The aim is to find, by calculation with HSE06 in PySCF 2.15.1, the biaxial strain in the (0001) plane for which the band gap of InAlSb2 (P3m1) equals 0.589 eV within 0.010 eV. Before these calculations, all structures were relaxed with PBE. Calculations are available at -1.2, 0, +1.2 and +2.4 % and at no other settings.

At +1.2 %, the starting point, the result is 0.680 eV. The value exceeds the target, but one run alone does not reveal which way the setting should change. A second run at −1.2 % gives 0.786 eV. Fitting a straight line to the last two runs gives an estimate of about +3.3 % for the target. With +2.4 % as the nearest available setting, the result is 0.588 eV. Here the result agrees with the target of 0.589 eV to within the tolerance, and the search closes after three runs.